The volume per atom is to be 10.8 Å³, within 0.4 Å³, for one of 15 crystals that contain palladium. Candidates are calculated singly with LAK, using VASP 6.6.1. The table gives the known mean atomic mass of each candidate.

```
candidate      structure  mean atomic mass (u)
Pd6Si2Ge           P-62m                  85.3
LiAl2Pd          Heusler                  41.8
BaPd2P2           P4/mmm                  82.4
LaPd5             P6/mmm                 111.8
Pd2SnBi            P-6m2                 135.1
Ca4PdO6             R-3c                  33.0
Al2Pd              P-62m                  53.5
ZrPdSn      half-Heusler                 105.5
Sr2PdO3             Immm                  54.9
Li2PdO2             Immm                  30.5
PdSb         zinc blende                 114.1
NiPdGe2           Pmn2_1                  77.6
HfPd3         Cu3Au type                 124.4
NiPd2RuGe2         P-4m2                  86.3
CoPdSi2           Pmc2_1                  55.4
```

Among crystals that contain palladium, a higher mean atomic mass has mostly gone with a larger volume per atom in earlier results, and we use this to choose.

First, NiPd2RuGe2: 15.3 Å³.

Too high, so CoPdSi2 is tried next, with its lower mean atomic mass of 55.4 u. Result: 13.4 Å³.

Since the value exceeds the target, we choose a lower mean atomic mass: Ca4PdO6 (33.0 u), which gives 13.0 Å³.

Too high. We therefore take Li2PdO2, whose mean atomic mass is lower (30.5 u), and obtain 10.7 Å³.

The result agrees with the target of 10.8 Å³ within the tolerance, so this is the crystal sought.